At which pressure does the density of NiSi2 (fluorite) come to 4.77 g/cm³, within 0.01 g/cm³? This is answered with calculations using PBE in VASP. The choice is limited to 0, 1.5, 3 and 4.5 GPa, because runs were possible only at these settings.

The search begins at 0 GPa, and the result there is 4.73 g/cm³. Up to this point the value was too low. It is known that pressure raises the density, so the search moved to 3 GPa and obtained 4.82 g/cm³.

From a straight line through the last two runs, the target should be reached near 1.3 GPa. The run at 1.5 GPa, the nearest available setting, gives 4.78 g/cm³. This is within the tolerance, so the search ended after three runs.